The question is simple to state: what biaxial strain in the (001) plane gives AlGaCu (Fmmm) a volume per atom of 14.4 Å³, to within 0.1 Å³? Calculations with PBEsol in VASP provide the answer. I can only run the calculation at the following settings: -1.5, 0, +1.5 and +3 %.

I begin at 0 %, which gives 14.7 Å³.
My result is too high at this point. Since stretching a crystal usually gives it more volume, the next setting should be −1.5 %. It gives 14.4 Å³.
With this I have reached 14.4 Å³ within the tolerance, after two runs in all.